Crystals of three elements screened for a given minimum direct gap

This page records a search among 8 crystals of three elements for a minimum direct gap of 1.012 eV, within 0.100 eV. Each candidate is calculated in turn with HISS in the unnamed plane-wave code.

Already available for all candidates is the mean atomic mass, as listed below.

```
candidate  structure  mean atomic mass (u)
InCuO2          R-3m                  52.6
GaCuSe2        I-42d                  72.8
Al3InAs4        Pmm2                  61.9
SnPb3S4         C2/m                 108.6
HfCdN2          P3m1                  79.7
GaInTe2       I4/mcm                 109.9
Be4CdTe5       I-4m2                  78.6
Ba2GeO4       I4/mmm                  58.8
```

Among crystals of three elements, a higher mean atomic mass has mostly been found together with a smaller minimum direct gap in earlier results. The choice of the next candidate was guided by this.

Ba2GeO4 is calculated first, and its minimum direct gap comes out as 5.736 eV. Too high a value is found, so the search moves to a higher mean atomic mass. For GaInTe2, with 109.9 u, 0.312 eV is obtained. Following a straight line through the last two results, a mean atomic mass of about 103.3 u should fit. SnPb3S4, with 108.6 u, is the nearest remaining and gives 0.631 eV. The value lies below the target, and a candidate with a lower mean atomic mass is taken: HfCdN2 (79.7 u), which gives 2.952 eV. Search outcome: no match. According to the guiding rule and the values computed so far, the wanted crystal should have a mean atomic mass in the range 79.7 u to 108.6 u. No candidate left untested falls within this range. The closest value, 0.631 eV, was given by SnPb3S4.